We search for the biaxial strain in its plane that sets the mean nearest-neighbour distance of MoSe2 (single layer) to 2.566 Å within 0.002 Å. Each run uses PBE in ABINIT. Calculations are available only at -3, -1.5, 0, +1.5 and +3 %.

The first run, at 0 %, gives 2.543 Å.

The current result is too low. It is known that stretching a crystal usually moves its atoms apart. This points to +3 %, which yields 2.566 Å.

This agrees with the target within the tolerance, and the search ends.